Among 13 crystals that contain gallium, we seek one with a minimum direct gap of 2.408 eV (within 0.100 eV). Candidates are calculated singly, with mBJ in VASP 6.6.1, until one meets this. The geometries were not relaxed with the method used here but beforehand with PBE.

The table below gives the mean atomic mass of each candidate, which is known in advance.

```
candidate          mean atomic mass (u)
GaBiO3 (P6_3/mmc)                    65
VGaSb4O10 (Cm)                       48
Y2AlGaN4 (Pmm2)                      41
Ga6P5N (C222)                        49
ScGaO3 (R32)                         33
ScGaO3 (Cm)                          33
GaAlAs2 (P-4m2)                      62
YGaInN3 (I4mm)                       53
Ga3InAs4 (P-43m)                     78
Ga5As2P3 (I-4m2)                     59
YGa2N3 (Immm)                        45
Sc2GaIn2N5 (R3m)                     46
YGaO3 (C2/m)                         41
```

Since earlier results for crystals that contain gallium show the minimum direct gap mostly to be smaller when the mean atomic mass is higher, the candidates are chosen with this in mind.

First, ScGaO3 (Cm) is calculated, giving 4.673 eV.

Since the value exceeds the target, the next candidate should have a higher mean atomic mass. This is YGaInN3, at 53 u, which yields 1.281 eV.

Assuming a straight line through the last two results gives an estimated mean atomic mass of 46 u. Of the candidates still open, Sc2GaIn2N5, with 46 u, is closest. It gives 2.657 eV.

From the last two results, a straight line suggests a mean atomic mass of about 47 u. The remaining candidate closest to this is VGaSb4O10 (48 u), giving 2.401 eV.

The result fits the target, so this is the crystal in question. In all, four runs were made.